Tuning the lattice parameter a of SiGe (C2/c) by pressure

The target is a lattice parameter a of 7.831 Å for SiGe (C2/c), with a tolerance of 0.003 Å. The setting varied is pressure, and each point is calculated with Tersoff in LAMMPS. The accessible settings are limited to 0, 0.5, 1, 1.5 and 2 GPa.

We start at 1.5 GPa and obtain 7.787 Å.

The current value is too low. It is known that pressure usually shortens the lattice parameters. Accordingly, 0.5 GPa comes next and yields 7.816 Å.

A linear estimate from the last two points gives about -0.02 GPa. The closest setting available, 0 GPa, gives 7.831 Å.

That matches the target of 7.831 Å within the tolerance, and the search stops here.